Among 13 crystals of space group F-43m, we want the one that reaches an electronic permittivity of 6.1, within 0.2. We compute the electronic permittivity with PBE in VASP, one crystal after another. Earlier calculations tell us the minimum direct gap of all the candidates. Let us write them down.

```
candidate	minimum direct gap (eV)
TiSiO4	4.2
SrLaTlWO6	2.5
MgGa4CdO8	2.2
CsRbHfCl6	4.2
KClO4	5.1
MgSc4ZnN4F4	1.9
ZnAl4CdO8	3.1
CaHfMoO6	1.4
HfTiO4	4.0
CsClO4	5.3
SrTiSnPbO6	2.9
RbClO4	5.2
CsRbTiCl6	2.2
```

Earlier results for crystals of space group F-43m show that those with a larger minimum direct gap mostly have a lower electronic permittivity. We use that to pick which candidate to try.

We start with CsRbTiCl6, and its electronic permittivity comes out at 3.0. The result is below the target, so we go for a smaller minimum direct gap. With CaHfMoO6, at 1.4 eV, we get 6.1. That matches what we want, so this crystal is our answer.